**Searching crystals of two elements for a crystal of given shear modulus**

Goal: find, among 10 crystals of two elements, one with a shear modulus of 15 GPa (±2 GPa). Each candidate is calculated in turn with PET-OMAD-S in UPET.

The mean nearest-neighbour distance of every candidate is already known from previous calculations:

```
candidate         mean nearest-neighbour distance (Å)
BePd (CsCl type)                                 2.42
AlRh (NiAs type)                                 2.54
Y2Se3 (R-3c)                                     2.80
LiZn (Fd-3m)                                     2.62
CuW (P4/nmm)                                     2.57
NaCl (rock salt)                                 2.81
Ga4C3 (R-3m)                                     2.01
ScSi (Cmcm)                                      2.58
Pt5Mo (P-62m)                                    2.73
CaTl (CsCl type)                                 3.31
```

Earlier results for crystals of two elements show that a larger mean nearest-neighbour distance mostly goes with a lower shear modulus, which guides the choice here.

The first candidate is Y2Se3, with a shear modulus of 21 GPa. Since the value is too high, the next candidate is NaCl, whose mean nearest-neighbour distance is larger (2.81 Å). Result: 15 GPa. So this one matches 15 GPa, and the search ends here.